# Searching among crystals of space group P2_1 that contain silicon for a given density

The task is to find, among 16 crystals of space group P2_1 that contain silicon, a crystal whose density is 6.45 g/cm³ within 0.30 g/cm³. Each candidate is calculated in turn with SevenNet-0, using SevenNet. We start from the following table, which gives the known mean atomic mass of each candidate.

```
candidate  mean atomic mass (u)
CoIrSi2                    76.8
HfSiO4                     45.1
FeNiSiGe                   53.8
Ru2SiGe                    75.7
SiCO4                      17.3
Fe2SiGe                    53.1
Co2SiGe                    54.6
Mg2SiSnN4                  31.4
Co4Si3Ge                   49.1
CoRuSi2                    54.0
TiSiO4                     23.3
CrMoSi2                    51.0
Mn2SiGe                    52.6
Re2SiGe                   118.3
Mg2SiGeN4                  25.7
Ni2SiGe                    54.5
```

Earlier results for crystals of space group P2_1 that contain silicon show that those with a higher mean atomic mass mostly have a higher density. We use this to guide the choice.

We begin with Re2SiGe, and its density is found to be 13.58 g/cm³. That is too high, so we turn to a crystal with a lower mean atomic mass: Co2SiGe, whose mean atomic mass is 54.6 u. It gives 7.78 g/cm³. A linear estimate from the last two results points to a mean atomic mass of roughly 40.0 u. Among those not yet tried, HfSiO4 lies nearest with 45.1 u, and we obtain 3.48 g/cm³. A straight line through the last two results puts the target at a mean atomic mass of about 51.7 u. Of the candidates left, CrMoSi2 (51.0 u) comes nearest, and it gives 6.29 g/cm³. This is the crystal we were looking for, so the search ends here.